## Picking one of the films that contain gallium by its ionisation energy

The search covers 12 films that contain gallium, looking for an ionisation energy of 5.800 eV within 0.100 eV. I calculated the ionisation energy for one candidate at a time, with HSE06@PBE in GPAW 26.7.0. Before these calculations, the structures were relaxed with PBE, which is a different method from the one used for the values here. The table below lists the band gap for each candidate, as known from earlier calculations.

\begin{tabular}{lrrr}
\hline
candidate & crystal structure & film & band gap (eV) \\
\hline
Al3GaO6(100) & – & 12 Å, Ga at the surface & 5.3 \\
Ga5In10As11N4(11-20) & – & 11 Å, N at the surface & 0.4 \\
GaAlP2(010) & Pmc2\_1 & 6.7 Å & 2.4 \\
GaAl3N4(11-20) & P3m1 & 6.3 Å & 3.7 \\
AlGaS3(001) & C2/m & 13.8 Å & 2.4 \\
Al2Ga3AsP4(100) & Imm2 & 5.9 Å & 1.1 \\
Al2GaInN4(100) & I-4 & 6.9 Å & 1.1 \\
AlGaSbP(11-20) & R3m & 6.2 Å & 0.7 \\
Al2Ga2InAs2P3(010) & Cm & 8.0 Å & 2.0 \\
Ga2O3(0001) & – & 9 Å, Ga at the surface & 4.3 \\
TaGaO4(010) & Pmc2\_1 & 15.0 Å & 4.7 \\
Na2LiGaAs2(110) & Cmce & 13.9 Å & 1.3 \\
\hline
\end{tabular}

A helpful pattern from earlier work on films that contain gallium is that those with a larger band gap mostly have a higher ionisation energy. We can use that to decide which candidate to try.

Starting with Al3GaO6(100), the calculated ionisation energy is 8.481 eV. Too high, so the next choice is a crystal whose band gap is smaller. That is Al2Ga2InAs2P3(010), at 2.0 eV, and it comes out at 5.752 eV. That is close enough to 5.800 eV, so the search stops with this crystal.